This entry searches for the biaxial strain in its plane at which TaMoSe4 (single layer) has a work function of 5.495 eV, within 0.006 eV. All runs use PBEsol in GPAW 26.7.0. Runs are available only at -2.4, -1.2, 0, +1.2 and +2.4 %.

At 0 %, the first run gives 5.463 eV. The value is below the target. With one run the direction is not known, so the second run is at -1.2 %. Result: 5.433 eV. A linear estimate from the last two runs puts the target at about +1.3 %. The next run is at +1.2 %, the nearest setting. Result: 5.496 eV. That is close enough to 5.495 eV. Search done after three runs.

The table below gives every run described above, in order.

| strain (%) | work function (eV) |
|---|---|
| 0 | 5.463 |
| -1.2 | 5.433 |
| 1.2 | 5.496 |